**Tuning the mean nearest-neighbour distance of IrW (Pmma) through the biaxial strain in the (001) plane**

At which biaxial strain in the (001) plane does the mean nearest-neighbour distance of IrW (Pmma) reach 2.711 Å, within 0.002 Å? We answer this with calculations using PBEsol in the unnamed plane-wave code. The runs are limited to -0.75, 0, +0.75 and +1.5 %.

The first setting tried is -0.75 %. It yields 2.696 Å. The last result was too low. The next step follows from the fact that stretching a crystal usually moves its atoms apart. We therefore try +0.75 %. The run gives 2.729 Å. The last two runs give a linear estimate of about -0.07 %. The nearest available setting is 0 %. There we get 2.712 Å. This result matches 2.711 Å within the tolerance. So the search is complete.